# Finding the share of O replaced by S that gives Li2O (antifluorite) a chosen mean nearest-neighbour distance

At which share of O replaced by S does the mean nearest-neighbour distance of Li2O (antifluorite) reach 1.9931 Å, within 0.0200 Å? Calculations with r2SCAN in the unnamed code answer the question. Calculations are available only at 0, 25, 50, 75 and 100 %.

The calculation at 75 %, the first in the series, gives 2.2510 Å. As the value exceeds the target and the direction is not yet known, the next run is at 25 %. It gives 2.0929 Å. That moved toward the target without reaching it. The next run goes further, to 0 %, and gives 1.9800 Å. This meets the target of 1.9931 Å within the tolerance, which ends the search. By interpolation between the runs, the setting for exactly 1.9931 Å is about 2.9 %.

The runs are listed here in the order in which they were made.

| share replaced (%) | mean nearest-neighbour distance (Å) |
|---|---|
| 75 | 2.2510 |
| 25 | 2.0929 |
| 0 | 1.9800 |